Screening crystals that contain nitrogen for a set volume per atom

This search runs through 12 crystals that contain nitrogen, one PBE calculation in the unnamed code at a time, until a volume per atom of 16.77 Å³, within 0.60 Å³, turns up.

For each candidate, the table lists the mean atomic mass, which is known beforehand.

| candidate | structure | mean atomic mass (u) |
|---|---|---|
| Al3Si2N3 | R3m | 22.39 |
| ScAl5N6 | Pmmm | 21.99 |
| Zr2BiN2 | P4/mmm | 83.89 |
| Al2BN3 | I4/mmm | 17.80 |
| TaN2 | P6/mmm | 69.65 |
| HfN | P6/mmm | 96.25 |
| ZrAl2N3 | P3m1 | 31.20 |
| Ta3N | P4/mmm | 139.21 |
| Zn2Sn5N | P4/mmm | 92.29 |
| Al6N | P3m1 | 25.13 |
| Mg3ZrN | P4/mmm | 35.63 |
| Ta3N | R-3m | 139.21 |

In earlier results for crystals that contain nitrogen, candidates whose mean atomic mass is higher mostly have a volume per atom that is larger. This guides which one the search tries.

Mg3ZrN goes first, with a volume per atom of 21.62 Å³.

To bring the value down, we try Al2BN3, with a mean atomic mass of 17.80 u, which is lower. It returns 7.61 Å³.

The last two results, joined by a straight line, suggest a mean atomic mass of about 29.46 u. Among those left, ZrAl2N3 (31.20 u) fits best. Its result is 12.31 Å³.

After three runs, the search ends without a match. The results so far and the rule that guides the search put the mean atomic mass of the wanted crystal between 31.20 u and 35.63 u, yet none of the untried candidates falls in that range. The closest result belongs to ZrAl2N3, at 12.31 Å³.